The task is to find the thickness of a film with (110) faces that brings the work function of Ti2N (rutile) to 3.605 eV, within 0.003 eV. Each run is a PBEsol calculation in the unnamed code. Only the settings 3.5, 6.9, 10.4 and 13.9 Å are open to us.

At 3.5 Å, the first run yields 3.768 eV.

The first run used an extreme setting. Its value is too high. Only settings on one side remain. The next run uses 10.4 Å. It gives 3.614 eV.

The last step went the right way but not far enough. So the next run is at 13.9 Å, further on. It gives 3.607 eV.

The result is close enough to 3.605 eV. The search is complete after three runs.

Here is the full list of runs, in the order in which they were made.

```json
[
  {"thickness (Å)": 3.5, "work function (eV)": 3.768},
  {"thickness (Å)": 10.4, "work function (eV)": 3.614},
  {"thickness (Å)": 13.9, "work function (eV)": 3.607}
]
```